Controlling the lattice parameter a of Sn (diamond) with the share of Sn replaced by Si

For Sn (diamond), we look for the share of Sn replaced by Si that brings the lattice parameter a to 5.60 Å, allowing a tolerance of 0.06 Å. Each run is a PET-OMAD-S calculation in UPET 0.3.1. For this question, results are available only for 0, 37.5, 50, 87.5 and 100 %.

Our starting point is 37.5 %. There the result is 6.13 Å. Since the result is too high and one run does not show which way to move, a second run follows at 0 %. It yields 6.53 Å. If we draw a straight line through the last two results, it meets the target near 87 %. We therefore run at 87.5 %, the closest available setting, and obtain 5.57 Å. The run at 87.5 % gives 5.57 Å, close enough to 5.60 Å, and the search ends after three runs.